Among 13 crystals that contain gallium, I looked for one with a maximum zone-centre phonon frequency without LO shift of 303 cm⁻¹ within 20 cm⁻¹, calculating the maximum zone-centre phonon frequency without LO shift with PET-OMat-S in UPET 0.3.1 for one candidate at a time. Earlier calculations provide the volume per atom for each of the candidates. These values are collected in the table below.

```
candidate       structure  volume per atom (Å³)
GaB2SbAs2           I-4m2                18.559
GaIn3As3N             R3m                25.142
Ga4CuAu            Pmn2_1                17.311
Ga6PN5               P3m1                13.007
GaIn2TlSb4             Pm                35.440
GaAlSb2              P3m1                30.150
Al2GaInP4            P3m1                22.191
Ga7SbAs6            I-4m2                24.678
Al3Ga3Bi2SbAs3         Cm                27.721
RbGa6Au4            P-6m2                20.412
Ga5C3N             P6_3mc                12.538
YGa5N6                 Cm                12.784
Ga4InBi5              R3m                35.151
```

I chose candidates using a trend seen in earlier results for crystals that contain gallium: those with a larger volume per atom mostly have a lower maximum zone-centre phonon frequency without LO shift.

1. The search opened with YGa5N6, which yielded 672 cm⁻¹.
2. The value exceeds the target. I therefore chose a candidate with a larger volume per atom, namely Al3Ga3Bi2SbAs3 (27.721 Å³), and obtained 300 cm⁻¹.

This agrees with 303 cm⁻¹ within the tolerance, so no further candidates needed to be examined.